# Picking a crystal from the crystals of three elements by its bulk modulus

I want to find which of 14 crystals of three elements has a bulk modulus of 205.8 GPa, within 6.0 GPa. I calculate the bulk modulus for one candidate at a time with SevenNet-0+D3(BJ) in SevenNet 0.13.0.

Listing the mean nearest-neighbour distance of each candidate, taken from calculations done before:

| candidate | mean nearest-neighbour distance (Å) |
|---|---|
| Ga2CdO4 (spinel) | 2.047 |
| ScIn3O6 (R3) | 2.116 |
| CaInAs (P3m1) | 2.832 |
| Sn3Se4S2 (P-1) | 2.650 |
| MgSn5O6 (P4mm) | 2.177 |
| ZrHfI8 (P2) | 2.786 |
| Al2SbAs (Pmm2) | 2.526 |
| Sn3Se2S4 (C2/m) | 2.607 |
| ScNbAs2 (P-6m2) | 2.625 |
| In2BiSb (P-4m2) | 2.864 |
| Zn6Te5Se (C2) | 2.567 |
| ZnSnO2 (I4mm) | 2.098 |
| CdSe3C (R-3c) | 2.045 |
| YAlO3 (cubic perovskite) | 1.998 |

From what I have seen before for crystals of three elements, the bulk modulus tends to fall as the mean nearest-neighbour distance rises. I pick candidates on that basis.

First run: ScNbAs2, with a bulk modulus of 114.7 GPa.

That is too low, so next is a crystal with a smaller mean nearest-neighbour distance: ScIn3O6, at 2.116 Å. It gives 160.5 GPa.

To bring the value up I chose CdSe3C, whose mean nearest-neighbour distance of 2.045 Å is smaller. Its result is 46.5 GPa.

The result for CdSe3C moved away from the target, against the rule of thumb, so the mean nearest-neighbour distance is not all that counts. To bring the value up I chose YAlO3, whose mean nearest-neighbour distance of 1.998 Å is smaller. Its result is 204.3 GPa.

This is within tolerance, so the search ends here after four runs.